## Share of La replaced by Y required for a target lattice parameter a in KLaTe2 (R-3m)

At which share of La replaced by Y does the lattice parameter a of KLaTe2 (R-3m) reach 4.416 Å, within 0.010 Å? Calculations with PBEsol in VASP answer this. Runs are available only at 0, 33.3, 66.7 and 100 %.

The search starts at 66.7 %, which gives 4.494 Å.
With the result too high and only one run so far, a second is made at 100 %: 4.420 Å.
This is within the tolerance. The search ends after two runs.